### Determination of the strain along [110] under uniaxial stress that gives AlP (zinc blende) a specified minimum direct gap

The question considered here is the strain along [110] under uniaxial stress at which AlP (zinc blende) attains a minimum direct gap of 3.050 eV, with a tolerance of 0.020 eV. Calculations with PBE, carried out in SIESTA, are used to answer it. Calculations are available only at 0, +1.2, +2.4 and +3.6 %.

The first run, at 0 %, gives 3.154 eV. A value that is too high at the very edge of the range leaves only one direction open. Accordingly, +2.4 % is tried next, with a result of 2.939 eV.

A linear estimate from the last two runs places the target at about +1.2 %. The run is made at +1.2 %, the nearest available setting, and gives 3.054 eV. The result meets the target of 3.050 eV within the tolerance, so the search stops after three runs.